# Searching among crystals that contain gallium for a crystal with a given minimum direct gap

I search 15 crystals that contain gallium for a minimum direct gap of 1.9 eV, allowing 0.1 eV. One candidate at a time, I compute the minimum direct gap with HSE06 in VASP. I did not relax the structures again, as this had been done beforehand with LDA. I use the known mean atomic mass of the candidates, given in the following table.

| candidate | structure | mean atomic mass (u) |
|---|---|---|
| YSc6GaN8 | Pm | 34 |
| GaInAsP | R3m | 73 |
| InGaZnO4 | R3m | 45 |
| AlGa5N6 | P3m1 | 38 |
| Ga3As2P | Imm2 | 65 |
| Ga2S3 | Imm2 | 47 |
| GaN | wurtzite | 42 |
| Sc5GaN6 | P-62m | 32 |
| Ga2InSb2As | I-4m2 | 95 |
| Ga5InSbAs5 | P3m1 | 80 |
| AlGa4As3P2 | R3m | 59 |
| Al3Ga2Sb5 | R3m | 83 |
| AlGa3In2Sb6 | P3m1 | 100 |
| ScGaN2 | Cm | 36 |
| GaTlSe2 | I4/mcm | 108 |

Among crystals that contain gallium, a higher mean atomic mass has mostly gone with a smaller minimum direct gap in earlier results, and this guides my choice.

My first choice is GaInAsP, which gives 0.9 eV.

To bring the value up I need a lower mean atomic mass, so I calculate InGaZnO4 (45 u) and find 3.1 eV.

Linear estimate: a mean atomic mass of about 60 u. Among the remaining crystals AlGa4As3P2 is closest, with 59 u, and I find 2.0 eV.

With this I have found the crystal for the target of 1.9 eV after three runs.